I searched for the biaxial strain in the (001) plane at which the calculated band gap of LaTi2AgO6 (P4/mmm) equals 1.72 eV within 0.01 eV. All runs used PBE in the unnamed code. Only a fixed set of settings could be run, namely 0, +1.2, +2.4 and +3.6 %.

At 0 %, the first calculation yielded 1.85 eV. At the extreme setting used first, the result came out too high. This left settings on one side only, and the following run, at +2.4 %, gave 1.77 eV. The last two runs, joined by a straight line, point to about +3.9 %. I therefore calculated at +3.6 % and obtained 1.72 eV. Since this value lies within the tolerance, no further runs were needed, and the search took three runs in total.